Of 11 crystals with the wurtzite structure, which reaches an elastic constant C12 of 33.05 GPa (tolerance 3.00 GPa)? Each candidate is calculated in turn with PBE+D3(BJ) in CP2K.

Known mean nearest-neighbour distance per candidate, taken from previous calculations:

```
candidate  mean nearest-neighbour distance (Å)
CdSe                                     2.661
AlP                                      2.356
InN                                      2.178
ZnO                                      1.991
InP                                      2.557
AlAs                                     2.452
ZnSe                                     2.457
LiCl                                     2.345
InSb                                     2.841
AlN                                      1.887
ZnS                                      2.333
```

Among crystals with the wurtzite structure, those with a larger mean nearest-neighbour distance have mostly had a lower elastic constant C12 in earlier results. The choice follows this trend.

Run 1: CdSe. Result 43.89 GPa.

Since the value is above the target, InSb follows, with its larger mean nearest-neighbour distance of 2.841 Å. It gives 30.97 GPa.

This crystal is the one sought. Search complete.